Using VASP 6.6.1 with r2SCAN, we determined which pressure brings the lattice parameter c of CaHfAl2O6 (R32) to 12.303 Å, allowing a deviation of 0.010 Å. Runs are available at 0, 2.5, 5, 7.5 and 10 GPa and at no other settings.

The first run, at 7.5 GPa, gives 12.328 Å. Given that pressure usually shortens the lattice parameters, and that the value found so far is too high, the search continues at 10 GPa. The result there is 12.272 Å. The search ends without a setting inside the tolerance. The results for 7.5 GPa and 10 GPa, which are neighbours in the list of available settings, bracket the target of 12.303 Å. The nearer result is that for 7.5 GPa, namely 12.328 Å, and a straight line between the two would meet the target at about 8.6 GPa.